### Finding the biaxial strain in the (001) plane that gives Sr3CaSe4 (Cmmm) its target density

Goal: find the biaxial strain in the (001) plane at which the density of Sr3CaSe4 (Cmmm) reaches 4.32 g/cm³, within 0.01 g/cm³. We run PBE calculations in VASP. The only settings we can calculate are -2.4, -1.6, -0.8 and 0 %.

Starting point −1.6 %. Result: 4.36 g/cm³.

The current value is too high. Because stretching a crystal usually lowers its density, the search continues with 0 % and gets 4.27 g/cm³.

A straight line through the last two runs reaches the target at about −0.89 %. The nearest available setting is −0.8 %, and it gives 4.32 g/cm³.

That is within the tolerance. The search takes three runs in total.

The following table collects the runs above in chronological order.

| strain (%) | density (g/cm³) |
|---|---|
| −1.6 | 4.36 |
| 0 | 4.27 |
| −0.8 | 4.32 |